For Mn3Ge (P6_3/mmc), the question is which biaxial strain in the (10-10) plane gives a net spin moment per atom of 1.33 μB within 0.01 μB. Each run is a PBE calculation in GPAW. The entries for this crystal cover 0, +1.2, +2.4 and +3.6 % and no other settings.

Starting at +1.2 %, the run gives 1.27 μB. Since the result falls short of the target and a single run cannot show the direction, +3.6 % is tried next. The result is 1.33 μB. This is within the tolerance of the target, and the search ends after two runs.